## Strain along [001] under uniaxial stress required for a given volume per atom of ZnF2 (rutile)

Calculations with PET-OMat-S in UPET were used to establish at which strain along [001] under uniaxial stress the volume per atom of ZnF2 (rutile) comes to 12.29 Å³, with a tolerance of 0.01 Å³. The runs are restricted to the settings -3, -1.5, 0, +1.5 and +3 %.

The search was started at -1.5 %, where a value of 12.20 Å³ was obtained. As the result is too low and stretching a crystal usually gives it more volume, the search was moved accordingly. With +1.5 %, 12.26 Å³ was obtained. Joining the last two results by a straight line puts the target at roughly +3.0 %. At +3 %, the nearest available setting, the result was 12.29 Å³. At +3 %, the result of 12.29 Å³ satisfies the target of 12.29 Å³. In total, three runs were needed.